**Identifying a crystal with the target longitudinal speed of sound among crystals with the fluorite structure**

To find a longitudinal speed of sound of 5.6 km/s within 0.1 km/s among 10 crystals with the fluorite structure, candidates are calculated one at a time with PET-MAD-S 1.6 in UPET. For all candidates, the mean atomic mass is known beforehand and listed below.

\begin{tabular}{lr}
\hline
candidate & mean atomic mass (u) \\
\hline
HfO2 & 70.2 \\
YH2 & 30.3 \\
BaCl2 & 69.4 \\
BaI2 & 130.4 \\
BaBr2 & 99.0 \\
SnH2 & 40.2 \\
SrCl2 & 52.8 \\
PtSn2 & 144.2 \\
LuH2 & 59.0 \\
BaF2 & 58.4 \\
\hline
\end{tabular}

For crystals with the fluorite structure, earlier results indicate that the longitudinal speed of sound is mostly lower where the mean atomic mass is higher. This guides the choice.

BaCl2 comes first and gives 3.7 km/s.

This is too low, so a crystal with a lower mean atomic mass follows: YH2 (30.3 u), which gives 5.6 km/s.

The search therefore ends here, with this crystal as the one sought.